The question is which share of Ge replaced by Sn gives GeS2 (I-42d) a lattice parameter c of 9.9981 Å, within 0.0500 Å. It is answered by calculations with PBEsol, carried out in the unnamed code. Calculations are available only at the following settings: 0, 25, 50, 75 and 100 %.

The first run, at 75 %, gives 9.6034 Å. That falls short of the target, but one point alone does not indicate which way to go. A second run at 25 % gives 9.1456 Å. This is further from the target than before, so 100 %, in the opposite direction, is tried next. It gives 9.9725 Å. The result agrees with the target of 9.9981 Å within the tolerance, so the search stops here.